### In search of the right pressure: the band gap of HfSnO4 (P4/mmm)

The aim here is to find the pressure at which HfSnO4 (P4/mmm) attains a band gap of 1.646 eV, to within 0.009 eV. The answer comes from calculations with r2SCAN, run in GPAW. Within this study, a crystal can be computed at 0, 4, 8 and 12 GPa only.

The search begins at 4 GPa, where the result is 1.578 eV.

The result is too low. To learn which way the value moves, a second calculation is made at 0 GPa, which returns 1.484 eV.

A straight line through the previous two results meets the target at approximately 6.9 GPa. Running at the nearest available setting, 8 GPa, gives 1.646 eV.

The value is acceptably close to 1.646 eV, and no further runs are required.

The runs described above are gathered here in a single table, arranged in the order of their execution.

| pressure (GPa) | band gap (eV) |
|---|---|
| 4 | 1.578 |
| 0 | 1.484 |
| 8 | 1.646 |